For TaW3Mo2N6 (P3m1), we want the biaxial strain in the (0001) plane that gives a mean nearest-neighbour distance of 2.167 Å within 0.001 Å. Calculations with PBEsol in VASP settle this. We can run the calculations at -1.6, -0.8, 0, +0.8 and +1.6 %, and at no other settings.

Starting at 0 %, we get 2.172 Å. Our value is too high. It is known that stretching a crystal usually moves its atoms apart. Following that, we try -1.6 % and obtain 2.162 Å.

From the last two runs, a linear estimate places the target at about -0.80 %. At -0.8 %, the nearest available setting, we obtain 2.167 Å. That is close enough to the target of 2.167 Å, and the search stops.